Calculations with PBE, run in VASP, are used here to find the biaxial strain in the (001) plane that brings the mean nearest-neighbour distance of W5Mo2 (I4/mmm) to 2.743 Å within 0.003 Å. The search is confined to -1.2, 0, +1.2 and +2.4 %, as these are the only settings at which runs can be made.

A first calculation is made at 0 %. It returns 2.751 Å.

The result so far is too high, and physics points the way: stretching a crystal usually moves its atoms apart. Moving accordingly to -1.2 % gives 2.737 Å. Neither -1.2 % nor 0 % lands within the tolerance, although these neighbouring settings give results on either side of 2.743 Å. The nearer one is -1.2 %, with 2.737 Å. Interpolating in a straight line, the target would be reached at about -0.7 %.